## Locating a crystal with a given electron affinity among films with (001) faces

Among 10 films with (001) faces, we look for one with an electron affinity of 1.49 eV, within 0.10 eV. Each candidate is calculated in turn, using HSE06@PBE in GPAW 26.7.0. The geometries used here come from an earlier relaxation with PBE. Earlier calculations give the following values of band gap for the candidates.

| candidate | crystal structure | film | band gap (eV) |
|---|---|---|---|
| SiGeO4(001) | P2_1/c | 9.4 Å | 4.4 |
| YN(001) | rock salt | 14.7 Å | 1.3 |
| ZnP2O6(001) | C2/c | 9.5 Å | 4.3 |
| SrTe2(001) | Pa-3 | 15.9 Å | 2.3 |
| BaI2(001) | Pnma | 10.8 Å | 5.0 |
| Si2Ge(001) | C2/c | 12.9 Å, H-capped | 1.3 |
| Al2O3(001) | C2/m | 22.0 Å | 4.6 |
| NaBiO2(001) | C2/c | 7.2 Å | 2.2 |
| KF(001) | – | 14 Å, K at the surface | 7.1 |
| NaBr(001) | rock salt | 12.1 Å | 5.3 |

We choose with a rule drawn from earlier results for films with (001) faces: a larger band gap mostly means a smaller electron affinity.

We start with Al2O3(001), whose electron affinity comes out as 3.29 eV.

The result lies above the target. We therefore move to KF(001), with a larger band gap of 7.1 eV, and obtain 0.67 eV.

To bring the value up, we pick NaBr(001), whose band gap of 5.3 eV is smaller. This yields 1.99 eV.

There is no match, then. According to both the search rule and the results in hand, the crystal we want ought to have a band gap somewhere between 5.3 eV and 7.1 eV. None of the untried candidates lies between those values. Of everything computed, NaBr(001) came closest, at 1.99 eV.